Using PBE+D3(BJ) in GPAW 26.7.0, we calculate the band gap of 13 crystals that contain gallium one after the other until one reaches 0.625 eV within 0.050 eV. The starting point is the mean nearest-neighbour distance of each candidate, which earlier calculations supply as follows.

| candidate | structure | mean nearest-neighbour distance (Å) |
|---|---|---|
| Ga3As2P | Cm | 2.4155 |
| Ga3As2P | I-4m2 | 2.4284 |
| GaGeSnSb3Te8 | Pm | 2.9150 |
| NbGaS4 | P-6m2 | 2.4599 |
| Ga6Se5S | Cm | 2.4434 |
| Ga2Te3 | R-3m | 2.7867 |
| Ga6Te2Se3S | P321 | 2.4661 |
| Al2Ga5InS8 | P3m1 | 2.3682 |
| Ba2GaAuF8 | P4mm | 2.2752 |
| Al2Ga3As5 | Cm | 2.4594 |
| GaInAs2 | P-4m2 | 2.5255 |
| Li3GaIn2O6 | C2/m | 2.0938 |
| GaSbTeSe2 | Cm | 2.7216 |

The choice of the next candidate follows a trend seen in earlier results for crystals that contain gallium: a larger mean nearest-neighbour distance mostly comes with a smaller band gap. The first candidate is GaInAs2, and its band gap comes out as 0.000 eV. We are below the target and move to Ga3As2P (Cm), whose mean nearest-neighbour distance of 2.4155 Å is smaller. This gives 0.781 eV. From a linear estimate through the last two points, the target requires a mean nearest-neighbour distance near 2.4375 Å. The nearest remaining candidate is Ga6Se5S, at 2.4434 Å, which gives 0.891 eV. Here Ga6Se5S departs from the expected trend and moves away from the target, so more than the mean nearest-neighbour distance matters. The search continues. Since the result exceeds the target, the next candidate has a larger mean nearest-neighbour distance. We take Ga6Te2Se3S (2.4661 Å) and find 0.632 eV. The crystal therefore satisfies the condition, and the search stops here.